## Search over strain along [110] under uniaxial stress for a target mean nearest-neighbour distance in Fe9Co7 (Pm-3m)

Using MEAM in LAMMPS 22 Jul 2025, the strain along [110] under uniaxial stress is varied until the mean nearest-neighbour distance of Fe9Co7 (Pm-3m) lies within 0.001 Å of 2.458 Å. Runs are possible at -2.4, -1.6, -0.8 and 0 % only, so the answer has to be one of these settings.

With the setting at 0 %, the first result is 2.472 Å.

So far the result is too high, and because stretching a crystal usually moves its atoms apart, the search moves to -0.8 %. There the calculation gives 2.467 Å.

Linear estimation from the last two runs gives about -2.24 %. At -2.4 %, the closest setting available, the result is 2.458 Å.

With this value inside the tolerance, the search stops after three runs.

The complete set of runs, in the order in which they were made, is given in the table below.

| strain (%) | mean nearest-neighbour distance (Å) |
|---|---|
| 0 | 2.472 |
| -0.8 | 2.467 |
| -2.4 | 2.458 |